The share of Pt replaced by Au at which the entropy at 298 K of Pt (fcc) reaches 45.1 J/(K·mol of atoms), within 0.4 J/(K·mol of atoms), was determined by calculations with PBEsol in VASP. Runs can only be carried out at the following settings: 0, 25, 50, 75 and 100 %.

The first run, at 0 %, gave 40.7 J/(K·mol of atoms). Since the first run already used an extreme setting and its value came out too low, the search could only continue in one direction. The next run was made at 50 %, which gave 43.7 J/(K·mol of atoms). The last two runs, joined by a straight line, reach the target at about 73 %. The run at 75 %, the nearest available setting, gave 45.3 J/(K·mol of atoms). The tolerance is met by this value, so the search was concluded.